This search covered 9 crystals of four elements and sought a Debye temperature of 398.0 K, within 7.0 K. Each candidate was calculated individually with MACE-MPA-0 using MACE.

Earlier calculations had provided the volume per atom for every candidate, as summarised in the following table.

<table>
<tr><th>candidate</th><th>structure</th><th>volume per atom (Å³)</th></tr>
<tr><td>YMg2NbO6</td><td>Cc</td><td>13.57</td></tr>
<tr><td>AlGa3SbP3</td><td>P3m1</td><td>23.09</td></tr>
<tr><td>MnPdPtRu</td><td>Pmmm</td><td>14.68</td></tr>
<tr><td>TaPb2BiO6</td><td>Pmna</td><td>15.74</td></tr>
<tr><td>ZnIn4CdS8</td><td>F-43m</td><td>22.85</td></tr>
<tr><td>TiTa2SiC2</td><td>P-3m1</td><td>12.71</td></tr>
<tr><td>Al3Ga2As4P</td><td>Imm2</td><td>22.95</td></tr>
<tr><td>MnFe2Ni7Pd2</td><td>Pmm2</td><td>12.13</td></tr>
<tr><td>MnFe7Ni5Pt</td><td>P4mm</td><td>11.79</td></tr>
</table>

Previous results on crystals of four elements showed the volume per atom and the Debye temperature mostly moving in opposite directions, those with a larger volume per atom having a lower Debye temperature. This guided the search.

The first candidate was MnFe2Ni7Pd2, with a calculated Debye temperature of 455.5 K. As the result was too high, MnPdPtRu followed, with a larger volume per atom of 14.68 Å³. It gave 369.5 K. From a straight line through the two latest results, the target was expected near a volume per atom of 13.83 Å³. We therefore calculated YMg2NbO6, with 13.57 Å³, and obtained 402.4 K. This value fell within the tolerance, so the crystal was accepted and the search was concluded.